### Screening crystals of space group Fm-3m that contain sulfur by lattice parameter a

We search 11 crystals of space group Fm-3m that contain sulfur for one with a lattice parameter a of 9.28 Å, within 0.07 Å, and calculate the lattice parameter a with PBEsol in VASP 6.6.1 for one candidate at a time. Each candidate comes with a known mean atomic mass, listed below.

```
candidate  mean atomic mass (u)
Sr2MgSO6                  32.76
ScPb2PS6                  68.27
SrLaNi2S6                 53.63
CaLaNi2S6                 48.87
LaMgNi2S6                 47.30
Sr2NiMoS6                 52.22
La2VMnS6                  57.61
La2TiGaS6                 58.78
Ba2MgSO6                  42.70
Mg3WS6                    44.91
WPb3S6                    99.78
```

For crystals of space group Fm-3m that contain sulfur, earlier results show that the lattice parameter a mostly rises with the mean atomic mass, with a higher mean atomic mass giving a larger lattice parameter a. This steers the search. The search begins with LaMgNi2S6. Its lattice parameter a is 8.91 Å. To bring the value up, we take La2VMnS6, a crystal with a higher mean atomic mass of 57.61 u. The result is 9.15 Å. The linear estimate through the last two points is a mean atomic mass of 63.19 u. The nearest candidate still open is La2TiGaS6, with 58.78 u. The result is 9.34 Å. The result identifies this crystal as the one sought, which completes the search.